**Finding the biaxial strain in the (001) plane at which CdHg2Te3 (C2) has the desired density**

Calculations with PET-MAD-S 1.6, run in UPET, are used to find the biaxial strain in the (001) plane that gives CdHg2Te3 (C2) a density of 7.40 g/cm³ within 0.02 g/cm³. Calculations are possible at -1.2, 0, +1.2 and +2.4 % and at no other settings.

At 0 %, the first calculation yields 7.46 g/cm³. It is known that stretching a crystal usually lowers its density. With the current value too high, this points to +1.2 % as the next setting, which gives 7.37 g/cm³. No setting meets the tolerance. The target of 7.40 g/cm³ lies between the results for 0 % and +1.2 %, which are neighbouring settings, but neither result is close enough. The closer of the two is +1.2 %, with 7.37 g/cm³. A straight line between the two results reaches the target at about +0.8 %.